Matching a set formation energy within a group of crystals of space group R-3c

The task is to find a crystal among 9 crystals of space group R-3c whose formation energy is −1.17 eV/atom. A deviation of 0.10 eV/atom is allowed. We calculate one candidate after another with LDA in GPAW.

Previous calculations provide the mean nearest-neighbour distance for all candidates. They are listed in the following table.

| candidate | mean nearest-neighbour distance (Å) |
|---|---|
| YAlO3 | 1.9394 |
| TiAl5 | 2.7201 |
| AlBiO3 | 1.9872 |
| Na2Cl3 | 2.6918 |
| Ga2O3 | 1.9416 |
| Cu2Cl3 | 2.3678 |
| LuBO3 | 1.5398 |
| In2O3 | 2.1059 |
| Al2O3 | 1.8511 |

Earlier results for crystals of space group R-3c show a trend. Those with a larger mean nearest-neighbour distance mostly have a higher formation energy. We use this to choose the next candidate.

We begin with Al2O3, which gives −3.40 eV/atom.

This is too low. So we pick a crystal with a larger mean nearest-neighbour distance: Na2Cl3, with 2.6918 Å. It gives −1.39 eV/atom.

We are below the target. Next is TiAl5, with a larger mean nearest-neighbour distance of 2.7201 Å. Its result is −0.22 eV/atom.

Look at the range of mean nearest-neighbour distance that the search points to. It runs from 2.6918 Å to 2.7201 Å. This range follows from the results so far and from the rule that guided the search. None of the remaining candidates lies in it. Of all crystals tried in the three runs, Na2Cl3 came nearest, at −1.39 eV/atom. So the search ends without finding the wanted crystal.